Looking through films with (100) faces for a given ionisation energy

This section describes a search among 15 films with (100) faces for an ionisation energy of 6.00 eV, allowing 0.10 eV. Candidates are calculated one at a time with LDA in CP2K. Before these calculations, the structures were relaxed with a different method, PBEsol.

Earlier calculations provide the band gap of every candidate. These values are collected in the following table.

```
candidate,crystal structure,film,band gap (eV)
Sc3AlN4(100),I4/mmm,11.0 Å,0.33
AlIn2As3(100),Imm2,6.3 Å,0.37
Ag2S(100),Cmcm,4.7 Å,1.95
Si3SnH(100),–,"13 Å, H-capped, H at the surface",0.90
KLaTiO4(100),P4/nmm,7.6 Å,2.87
MgCd2Se3(100),I-4m2,4.3 Å,2.15
GaInTeS(100),Pmn2_1,8.2 Å,0.42
SiGeO4(100),Cmmm,9.1 Å,2.36
GaInP2(100),Pmn2_1,6.0 Å,1.05
SiGeN2O(100),P2_1,4.8 Å,2.75
Al2Ga2P3Cl3(100),–,"10 Å, P at the surface",1.20
Ag5Br2Cl3(100),Immm,5.9 Å,0.33
ZrO2(100),P4_2/nmc,7.2 Å,3.36
Al5As4P(100),I-4,8.9 Å,0.22
Ga3Bi2P(100),Imm2,4.2 Å,0.99
```

Among films with (100) faces, a larger band gap mostly goes with a higher ionisation energy, as earlier results show. This tells us which candidates to try first.

1. Our first calculation is for SiGeO4(100), and the result is 8.17 eV.
2. The result lies above the target, and we therefore turn to a crystal with a smaller band gap: Al5As4P(100), whose band gap is 0.22 eV. It gives 4.88 eV.
3. Drawing a straight line through the last two results, we expect the target near a band gap of 0.95 eV. The closest remaining candidate is Ga3Bi2P(100) (0.99 eV), which yields 4.91 eV.
4. This is too low, so the next candidate should have a larger band gap. We take MgCd2Se3(100), with a band gap of 2.15 eV, and obtain 6.05 eV.

This value lies within the tolerance of the target, so this crystal is the one we were looking for.